**Screening of crystals of space group Pmmm for density of states near the Fermi level**

Which of 9 crystals of space group Pmmm has a density of states near the Fermi level of 0.913 states/eV per atom, to within 0.020 states/eV per atom? To answer this, the density of states near the Fermi level is calculated for individual candidates in turn, using PBE in Quantum ESPRESSO. The geometries were taken from an earlier relaxation with PBEsol.

The mean atomic masses of the candidates are known beforehand and are tabulated below.

| candidate | mean atomic mass (u) |
|---|---|
| ZnGeB4 | 30.21 |
| TiTaCo2Rh2Ru2 | 94.33 |
| GaInNi4Sn2 | 82.09 |
| AlNiCu | 49.74 |
| CoRuWMo | 109.95 |
| Nb4P3C | 59.57 |
| Hf2TaNbSi4 | 92.90 |
| ZrHf2NbSi4 | 81.68 |
| MnFePt2 | 125.24 |

Previous results for crystals of space group Pmmm suggest that a higher mean atomic mass is mostly accompanied by a higher density of states near the Fermi level. The next candidate is chosen on this basis.

The initial candidate is ZrHf2NbSi4, which gives 0.511 states/eV per atom.

With the result too low, a candidate with a higher mean atomic mass is selected, namely MnFePt2 at 125.24 u. It yields 0.925 states/eV per atom.

This is the crystal in question, and no further candidates are examined.